We searched for the strain along [0001] under uniaxial stress that gave Zn2TeSe (R3m) a mean nearest-neighbour distance of 2.484 Å, within 0.001 Å. The calculations used PBEsol in VASP. We could run the calculations at -2, -1, 0, +1 and +2 % and at no other settings.

First we tried 0 %. That gave 2.490 Å.

So far the result was too high. It is known that stretching a crystal usually moves its atoms apart. That pointed to -2 % as the next setting. The run gave 2.479 Å.

Fitting a straight line to the last two points gave about -1.1 %. At -1 %, the nearest available setting, the value was 2.484 Å.

This lay within the tolerance of the target, so we stopped.

The table shows each run in turn, from the first to the last.

| strain (%) | mean nearest-neighbour distance (Å) |
|---|---|
| 0 | 2.490 |
| -2 | 2.479 |
| -1 | 2.484 |